Here we search for the share of Cl replaced by F that gives LiCl (rock salt) a mean nearest-neighbour distance of 2.29 Å, within 0.03 Å, using PBEsol in VASP. Only the settings 0, 25, 50, 75 and 100 % are available for runs.

We start at 0 % and get 2.53 Å. The first result, taken at an end of the range, was too high. That leaves settings on one side only, so we go on with 50 %, which yields 2.30 Å. That is close enough to 2.29 Å, so we stop.